We look for a crystal with a formation energy of -0.18 eV/atom, allowing 0.02 eV/atom. There are 13 candidates, all crystals that contain actinium. The calculations use PET-OMat-S in UPET 0.3.1, one candidate at a time.

The table below gives the mean nearest-neighbour distance for each candidate. The values come from earlier calculations.

| candidate | mean nearest-neighbour distance (Å) |
|---|---|
| Ac4CuHgGe2 (R-3m) | 3.31 |
| AcLa3 (Cu3Au type) | 3.80 |
| Ac4LiHgGe2 (R-3m) | 3.38 |
| Ac3In (P6_3/mmc) | 3.64 |
| Ac4MgHgGe2 (R-3m) | 3.42 |
| Ac3La (Cu3Au type) | 3.93 |
| Ac2ZnGe (Heusler) | 3.37 |
| Ac2ZnHg (Heusler) | 3.45 |
| Ac3Ge (P6_3/mmc) | 3.51 |
| Ac3Si (P6_3/mmc) | 3.45 |
| Ac2ZnSn (Heusler) | 3.48 |
| Ac2ZnPb (Heusler) | 3.52 |
| Ac4CdHgGe2 (R-3m) | 3.44 |

The rule for crystals that contain actinium is simple. A larger mean nearest-neighbour distance mostly comes with a higher formation energy. So mean nearest-neighbour distance guides the search.

First candidate: Ac3La. Result: 0.01 eV/atom.

This is too high, so we need a smaller mean nearest-neighbour distance. AcLa3 has 3.80 Å. Its result is 0.01 eV/atom.

That is too high. So a crystal with a smaller mean nearest-neighbour distance is next: Ac3In, with 3.64 Å. It gives -0.18 eV/atom.

This crystal matches the target. The search ends.